The question is which of 9 crystals of three elements has a formation energy of −1.7840 eV/atom, within 0.0500 eV/atom. To answer it, the formation energy is calculated with PBEsol in VASP 6.6.1, one candidate after the other. The table below lists the mean atomic mass of each candidate, which is already known.

| candidate | mean atomic mass (u) |
|---|---|
| NaLiCl2 (Amm2) | 25.2 |
| ZnGeO3 (Pnma) | 37.2 |
| Al4Ru3Os (Im-3m) | 75.2 |
| ZnSnO3 (R3c) | 46.4 |
| TaNbAs4 (P2/c) | 95.6 |
| Al3Rh2Ir (C2/m) | 79.8 |
| Ag3Au3Sn2 (Pmn2_1) | 144.0 |
| TiTa4Ru5 (P4/mmm) | 127.7 |
| TiRuSi4 (R-3m) | 43.5 |

The choice here is guided by earlier results for crystals of three elements: a higher mean atomic mass mostly comes with a higher formation energy.

First in line is Al4Ru3Os, with a calculated value of −0.5663 eV/atom. This is too high, so a crystal with a lower mean atomic mass is tried next: NaLiCl2, whose mean atomic mass is 25.2 u. It gives −1.7779 eV/atom. This crystal meets the target within the tolerance, which ends the search after two runs.